## Target Fermi velocity for Al2Cu (antifluorite): scan of biaxial strain in the (001) plane

Sought: the biaxial strain in the (001) plane at which Al2Cu (antifluorite) has a Fermi velocity of 11.761 ×10⁵ m/s, within 0.020 ×10⁵ m/s. Calculations with r2SCAN+D4 in VASP. Of all settings, only -3, -2, -1 and 0 % can be used for runs.

First run at 0 % gives 11.887 ×10⁵ m/s.

The first run used the extreme setting, and its value was too high, so only settings on one side remain. Next is −2 %, giving 11.628 ×10⁵ m/s.

A straight line through the last two runs reaches the target at about −1.0 %. The nearest available setting, −1 %, gives 11.774 ×10⁵ m/s.

The search is complete after three runs, as this result lies within tolerance.

The table lists every run in the order performed.

```
strain (%)  mean Fermi velocity (×10⁵ m/s)
0                                   11.887
−2                                  11.628
−1                                  11.774
```